Sought is the one among 9 crystals of space group Pmm2 whose formation energy equals -0.4058 eV/atom within 0.0800 eV/atom. Each candidate is calculated in turn with PBE using CP2K. Already available for all candidates is the mean atomic mass, listed here.

| candidate | mean atomic mass (u) |
|---|---|
| ZrWC2 | 74.8 |
| KNb2BiO6 | 53.0 |
| CrW3O12 | 49.7 |
| Ta8C3N5 | 97.1 |
| AlGaIn2Sb4 | 101.7 |
| GeSb2Te2Se2 | 104.2 |
| KLaTi2O6 | 37.0 |
| Hf4TiTa3Si8 | 95.6 |
| Si3GeSn4 | 79.0 |

Among crystals of space group Pmm2, a higher mean atomic mass has mostly gone with a higher formation energy in earlier results, and the search uses this as a guide. Starting with CrW3O12, the calculation gives -2.0401 eV/atom. For Hf4TiTa3Si8, chosen for its higher mean atomic mass of 95.6 u after a result that was too low, the calculation gives -0.3993 eV/atom. Since the result falls within the tolerance of the target, this crystal is the answer and the search ends.